# Finding a crystal with a given ionisation energy among films that contain germanium

Which crystal has an ionisation energy of 8.17 eV, within 0.10 eV? There are 15 films that contain germanium to choose from. We calculate the ionisation energy for one at a time, with PBE in Quantum ESPRESSO. The atomic positions and cells had already been relaxed with PBEsol.

From earlier calculations, each candidate has a known band gap. The table gives them.

```
candidate          crystal structure                               film  band gap (eV)
SiGe(110)                zinc blende                    9.8 Å, H-capped          1.086
Si2Ge2AsN3O2(100)                  –            10 Å, As at the surface          1.461
Mg4Be2Ge3(111)                     –            11 Å, Be at the surface          0.333
Mg2Ge(111)                         –            11 Å, Mg at the surface          0.509
Si3GeSn2(100)                  I-4m2                    8.3 Å, H-capped          0.885
GeSn(110)                zinc blende                   10.8 Å, H-capped          0.514
Si2Ge(110)                      C2/m                   11.1 Å, H-capped          1.214
SiGeO4(001)                   P2_1/c                              4.7 Å          4.331
Ge3S2O4(101)                       –              7 Å, S at the surface          1.088
HfGeO4(100)                     Cmmm                              6.5 Å          1.811
ZrGeO4(100)                    I-4m2                              3.8 Å          3.317
GeO2(001)                     rutile                              4.3 Å          0.600
ZnGeN2(100)                   Pna2_1                              8.2 Å          1.204
Si3GeBr(010)                       –  13 Å, H-capped, Br at the surface          0.477
SiGe2C(11-20)                   P3m1                              7.1 Å          0.165
```

Among films that contain germanium, a larger band gap mostly goes with a higher ionisation energy. This is known from earlier results, and it guides our choice.

1. We start with Si2Ge2AsN3O2(100). The result is 5.28 eV.
2. The value is below the target. The next candidate should have a larger band gap. We take ZrGeO4(100), whose band gap is 3.317 eV. The result is 7.73 eV.
3. Too low. We move to a larger band gap and choose SiGeO4(001) (4.331 eV). This gives 8.19 eV.

So this is the crystal we wanted. The search took three runs.